Finding the biaxial strain in the (001) plane at which the density of YSc6InN8 (C2/m) is 4.898 g/cm³, within 0.009 g/cm³, took several SevenNet-0 calculations in SevenNet, which I describe below. Runs are possible only at 0, +1, +2 and +3 %, so that is the set of settings to choose from.

My starting point was 0 %, and the result there was 5.014 g/cm³. The value so far was too high, and since stretching a crystal usually lowers its density, the next setting had to lie on the side that corrects this. I chose +1 %, which gave 4.954 g/cm³. Drawing a straight line through the last two results puts the target at roughly +1.9 %. The closest setting I could use was +2 %, and there the result was 4.892 g/cm³. Since this lies within the tolerance, the search was complete after three runs.